**A search among tin-doped crystals that contain oxygen for a crystal with a given change in volume per atom**

The task is to find, among 9 tin-doped crystals that contain oxygen, a crystal with a change in volume per atom of 1.52 % to within 0.10 %. Each candidate is calculated in turn with HSE06 in the unnamed code. For each candidate, the distance to the site's neighbours has already been calculated, and these values are collected in the following table.

| candidate | crystal structure | defect | mean distance to neighbours (Å) |
|---|---|---|---|
| AlAgO2 | R-3m | Sn-doped, cell of 28 atoms | 2.0529 |
| Sc2O3 | C2/m | Sn-doped, cell of 30 atoms | 2.1481 |
| La2BiO2 | I4/mmm | Sn-doped, cell of 25 atoms | 3.9373 |
| Pb3O4 | Pbam | Sn-doped, cell of 28 atoms | 2.1037 |
| ZrO2 | P2_1/c | Sn-doped, cell of 24 atoms | 2.1580 |
| PbTiO3 | P2_1/m | Sn-doped, cell of 30 atoms | 2.4192 |
| Sc2Ge2O7 | C2/m | Sn-doped, cell of 33 atoms | 1.9322 |
| LiRuBi2O6 | P2_1/c | Sn-doped, cell of 40 atoms | 2.3471 |
| V2O3 | R-3c | Sn-doped, cell of 40 atoms | 2.0593 |

Earlier results for tin-doped crystals that contain oxygen show that those with a larger distance to the site's neighbours mostly have a smaller change in volume per atom, and this guided the choice of candidates.

The first calculation, for Sn-doped AlAgO2, yields 5.63 %.

This is too high, so a crystal with a larger distance to the site's neighbours comes next: Sn-doped La2BiO2, whose distance to the site's neighbours is 3.9373 Å. It gives 0.35 %.

To raise the result, we choose a crystal with a smaller distance to the site's neighbours, Sn-doped PbTiO3 at 2.4192 Å, which gives -1.11 %.

The result for Sn-doped PbTiO3 runs against the rule of thumb and away from the target, indicating that the distance to the site's neighbours does not fully determine it. The search proceeds. Since the result lies below the target, we turn to a crystal with a smaller distance to the site's neighbours, namely Sn-doped V2O3 (2.0593 Å), which yields 1.57 %.

This crystal therefore meets the target of 1.52 %, which completes the search after four runs.